Identifying a crystal with a given elastic constant C33 among crystals of space group P3m1

We search 10 crystals of space group P3m1 for one with an elastic constant C33 of 157.38 GPa within 5.00 GPa, calculating elastic constant C33 with rigid-ion Morse in LAMMPS 22 Jul 2025 for one candidate at a time.

The volume per atom of the candidates, known from previous calculations, is listed below.

```
candidate  volume per atom (Å³)
ZnCoO2                    11.79
Mg3Co5O8                  12.01
MgZn5O6                   11.70
Mg5CoO6                   12.05
Zn4SiGeO8                 10.72
MgZn2O3                   11.80
Zn5NiO6                   11.66
Mg4SiSnO8                 11.66
CaZn2O3                   13.75
MgCo7O8                   11.99
```

Among crystals of space group P3m1, previous calculations indicate that those with a larger volume per atom mostly have a lower elastic constant C33, which is used to select the next candidate. The first calculation, for Mg4SiSnO8, yields 263.32 GPa. Since the result is too high, the next candidate has a larger volume per atom. Mg5CoO6, with 12.05 Å³, gives 114.65 GPa. Assuming a straight line through the last two results, the target lies at a volume per atom of about 11.94 Å³. MgCo7O8 (11.99 Å³) is closest and yields 131.86 GPa. The result is too low. Next is a crystal with a smaller volume per atom: MgZn5O6, with 11.70 Å³. It gives 167.99 GPa. Linear estimate: volume per atom of about 11.79 Å³. Among the remaining candidates, ZnCoO2 (11.79 Å³) is nearest and yields 154.16 GPa. The target of 157.38 GPa is met by ZnCoO2, with 154.16 GPa, after five runs in total.